Search of crystals of space group R32 by density

Which of 9 crystals of space group R32 has a density of 9.83 g/cm³, within 0.10 g/cm³? The density is calculated for one candidate at a time, with SevenNet-0 in SevenNet.

The table below gives the known mean atomic mass of each candidate.

```json
[
  {"candidate": "Ti2SnPbO6", "mean atomic mass (u)": 51.8},
  {"candidate": "MgTiO3", "mean atomic mass (u)": 24.0},
  {"candidate": "NaLiNb2O6", "mean atomic mass (u)": 31.2},
  {"candidate": "RbLiNb2O6", "mean atomic mass (u)": 37.4},
  {"candidate": "ScAl3O6", "mean atomic mass (u)": 22.2},
  {"candidate": "Zr3Mo3Bi2", "mean atomic mass (u)": 122.4},
  {"candidate": "RbZn2BCl2O3", "mean atomic mass (u)": 38.4},
  {"candidate": "KLiNb2O6", "mean atomic mass (u)": 32.8},
  {"candidate": "CsLiNb2O6", "mean atomic mass (u)": 42.2}
]
```

Earlier results for crystals of space group R32 help here. In these, the density is mostly higher when the mean atomic mass is higher. The calculation for MgTiO3 comes first. It gives a density of 3.81 g/cm³. That is too low. So a crystal with a higher mean atomic mass is next: Zr3Mo3Bi2, with 122.4 u. It gives 9.84 g/cm³. This is the crystal we were looking for.